This section determines the biaxial strain in the (001) plane for which Se2S (C2) has a band gap of 0.76 eV, with a tolerance of 0.01 eV. The calculations were done with FLEUR at the LDA (VWN) level. All calculations used geometries relaxed beforehand with PBE+D3(BJ). Calculations are available only at the following settings: -3, -2, -1 and 0 %.

The first run, at -3 %, gives 0.60 eV. Starting from an end setting gave a result that is too low. The search therefore proceeds in the one direction left open, to -2 %, where the result is 0.68 eV.

The linear estimate is -1.0 %. The next run is therefore at -1 %, and it gives 0.76 eV. The result is within the tolerance, so no further runs are needed. Total: three runs.

The table below gives the complete sequence of runs.

| strain (%) | band gap (eV) |
|---|---|
| -3 | 0.60 |
| -2 | 0.68 |
| -1 | 0.76 |